Which of 13 crystals that contain manganese has a band gap of 1.97 eV, within 0.20 eV? We calculated the band gap with HSEsol in VASP, one candidate at a time. The structures entering these calculations had been optimized with PBE. The following table gives the known mean atomic mass of each candidate.

```
candidate           mean atomic mass (u)
Ba2HfMnO6 (P4/mmm)                    60
MnCd4Te5 (Imm2)                      114
Sr2MnO4 (I4/mmm)                      42
KMnS2 (C2/c)                          40
MnGeN2 (P3m1)                         39
Mn2PI (P-6m2)                         67
CaMn2O4 (Fddd)                        31
SrMnFeSbO6 (R3)                       42
Mn3ZnF8 (P2/m)                        32
Mn2CdO4 (Fddd)                        41
Cs2MnAuCl6 (P-3m1)                    73
MnZnCo2F8 (Pm)                        33
MnCdTe2 (P-3m1)                      106
```

For crystals that contain manganese, earlier results indicate that the band gap is mostly smaller where the mean atomic mass is higher. The search made use of this relation.

The first candidate, Ba2HfMnO6, gives a band gap of 0.00 eV.

The value lies below the target. The next candidate, CaMn2O4, has a lower mean atomic mass of 31 u and gives 3.76 eV.

Since the result is too high, Sr2MnO4, whose mean atomic mass is higher at 42 u, was calculated next, giving 2.03 eV.

This crystal thus satisfies the target of 1.97 eV within the tolerance and is the one sought.